The goal was to find, among 13 crystals of space group P4/mmm, a crystal with an effective electron mass of 0.28 mₑ, give or take 0.02 mₑ. Candidates were calculated one by one with PBEsol in ABINIT 10.8.3. The band gap of the candidates had been calculated before, and the values appear in the table below.

```
candidate	band gap (eV)
BaSrHf2O6	3.6
YAl5N6	0.5
RbPbI2Br	1.2
Al5InN6	2.3
RbScHf2O6	1.6
CaZrAl2O6	1.8
Ba2ZrPbO6	0.5
MgZrAl2O6	2.0
SrZrTeO2	1.5
InHF2	0.9
YH2F	2.3
RbHf2InO6	1.5
Ca2TiSnO6	1.8
```

Among crystals of space group P4/mmm, a larger band gap had mostly gone together with a larger effective electron mass in earlier results. The search made use of this. The search began with CaZrAl2O6, which gave 0.59 mₑ. That was too high, so the next candidate had a smaller band gap: Ba2ZrPbO6, with 0.5 eV. It gave 0.20 mₑ. According to a linear estimate, the target corresponded to a band gap of about 0.8 eV. The best match left was InHF2, at 0.9 eV, giving 0.27 mₑ. That was close enough to 0.28 mₑ, so this crystal was the one the search had been looking for. It took three runs.